The task is to find the biaxial strain in the (11-20) plane that brings the c-axis lattice thermal conductivity at 300 K of MgZnO2 (R-3m) to 9.6 W/(m K), within 0.2 W/(m K). Each run is a PET-OMAD-S calculation in UPET 0.3.1. Runs are available only at -1.5, -0.75, 0, +0.75 and +1.5 %.

The starting point is +1.5 %. There the value is 6.3 W/(m K).

The search starts at the edge of the range of settings. That first value is already too low. So every remaining candidate lies on one side. Next comes +0.75 %. The result is 7.2 W/(m K).

Fitting a straight line to the last two runs gives about -1.25 %. So the next run is at -1.5 %. It gives 9.7 W/(m K).

The target was 9.6 W/(m K). This result lies within the tolerance, so we stop after three runs.

Here is the full list of runs, in the order in which they were made.

```
strain (%)  c-axis lattice thermal conductivity at 300 K (W/(m K))
1.5                                                            6.3
0.75                                                           7.2
-1.5                                                           9.7
```